The question was at which biaxial strain in the (0001) plane the strain normal to the plane of HfMo2N3 (P-6m2) would reach 0.6 %, within 0.1 %. Calculations with r2SCAN in VASP 6.6.1 were used to answer it. Calculations could be performed at -2.4, -1.2, +1.2 and +2.4 %, and at these settings alone.

The value obtained in the first run, at −2.4 %, was 1.4 %. So far the result had been too high. It is known that a crystal that is stretched in a plane usually gets thinner across it. The search therefore moved to −1.2 %, and this gave 0.7 %. With this value inside the tolerance, the search was complete after two runs.